Using r2SCAN in VASP, we look for the biaxial strain in the (10-10) plane that brings the mean nearest-neighbour distance of SiO2 (P6_222) to 1.6044 Å, within 0.0006 Å. The set of possible runs is fixed: -1, 0, +1 and +2 %.

We start at +1 %, which gives 1.6121 Å.

As stretching a crystal usually moves its atoms apart, and the result so far is too high, −1 % is tried next. It yields 1.6045 Å.

That is within the tolerance, and the search is complete.